Screening films that contain gallium by electron affinity

Among 9 films that contain gallium, one with an electron affinity of 4.226 eV to within 0.070 eV is sought. Each candidate in turn is calculated with revTPSS in VASP. The geometries come from an earlier relaxation with PBE.

The table below lists the band gap of each candidate, taken from calculations made earlier.

```
candidate	crystal structure	film	band gap (eV)
AlGa2Sb2As(100)	Imm2	8.6 Å	0.5
Ga2O3(0001)	R-3c	9.1 Å	2.7
ScGaN2(010)	Pmmn	4.5 Å	1.9
YSc2GaN4(110)	–	10 Å, Ga at the surface	0.3
Sc2GaN3(10-10)	P-3m1	10.9 Å	1.1
AlGa2As3(010)	Imm2	18.3 Å	0.9
GaInP2(100)	Pmn2_1	8.1 Å	1.8
Ga3InAs4(010)	Cm	6.2 Å	0.9
MgScGaO4(11-20)	R3m	5.0 Å	3.1
```

Since earlier results for films that contain gallium mostly pair a larger band gap with a smaller electron affinity, the candidates are chosen accordingly.

For ScGaN2(010), the first candidate, the calculated electron affinity is 2.145 eV. To raise the value, a crystal with a smaller band gap is needed. YSc2GaN4(110), with 0.3 eV, gives 4.422 eV. A straight line through the last two results puts the target at a band gap of about 0.4 eV. Among the crystals left, AlGa2Sb2As(100) comes nearest, with 0.5 eV, and it gives 4.178 eV. It is thus the crystal that was looked for.